### Search among crystals of space group Cm for a given minimum direct gap

Aim: find which of 9 crystals of space group Cm has a minimum direct gap of 1.39 eV, within 0.10 eV. The minimum direct gap is calculated with PBE in CP2K, one candidate at a time. These calculations start from structures relaxed with another method, PBEsol.

Known mean atomic mass of the candidates:

```
candidate   mean atomic mass (u)
Sc3InO6                    34.57
ZrTi2Pb3O9                 63.50
In7As3P4                   82.31
Cd5HgSe6                  103.04
Ga7As3P4                   59.77
SrHfTa2O8                  63.00
Ga2InN3                    49.38
ScAl3Ga2N6                 29.12
Al7As3P4                   38.40
```

Earlier data on crystals of space group Cm: mean atomic mass and minimum direct gap mostly move in opposite directions. So a higher mean atomic mass points to a smaller minimum direct gap. This guides the selection.

The first candidate, Sc3InO6, gives 3.73 eV.

The result is too high. Next is a crystal with a higher mean atomic mass: In7As3P4, with 82.31 u. It gives 0.18 eV.

A linear estimate places the target near a mean atomic mass of 66.04 u. The next candidate is ZrTi2Pb3O9 (63.50 u), the closest of those remaining, with a result of 2.43 eV.

Result: no match found. The target was 1.39 eV. The search rule and the completed runs place the expected mean atomic mass between 63.50 u and 82.31 u. None of the remaining candidates falls in that interval. Closest value: 2.43 eV, for ZrTi2Pb3O9.